We look for a crystal among 15 crystals that contain aluminium whose shear modulus is 35.4 GPa, to within 2.0 GPa. Each candidate is calculated in turn with MACE-MPA-0, using MACE. Earlier calculations provide the mean nearest-neighbour distance for every candidate, as summarised below.

```
candidate       structure  mean nearest-neighbour distance (Å)
Al4SbAs2P            Pmm2                                2.469
Al2Ni7Ge2           P-6m2                                2.382
Ti12Al3InN4         Im-3m                                2.242
La3Al2Ga2Cl            Cm                                2.810
Al3Ga2As3P2            Cm                                2.410
Al8CoNiCu4Pt2        Fmm2                                2.538
Al3Ga3In2N8            Pm                                1.945
EuAl2GaAs            P3m1                                2.669
Al4CuAg              I422                                2.636
YSc2AlN4               P1                                2.114
LaSc2AlO6             R32                                1.969
Al10Co3PtRh            Pm                                2.439
YAl3           Cu3Au type                                3.017
Eu2ZnAl3             R-3m                                2.999
AlGaBP3            C222_1                                2.142
```

Among crystals that contain aluminium, a larger mean nearest-neighbour distance has mostly gone together with a lower shear modulus in earlier results. The search uses this as a guide.

1. For Al3Ga3In2N8, the first crystal calculated, the result is 86.9 GPa.
2. To bring the value down, we go to a larger mean nearest-neighbour distance. The candidate Al4CuAg, at 2.636 Å, gives 25.5 GPa.
3. From a linear estimate through the last two results, the target lies near a mean nearest-neighbour distance of 2.525 Å. The closest remaining candidate is Al8CoNiCu4Pt2, at 2.538 Å, which gives 35.6 GPa.

It matches the target of 35.4 GPa within the tolerance, and the search stops after three runs.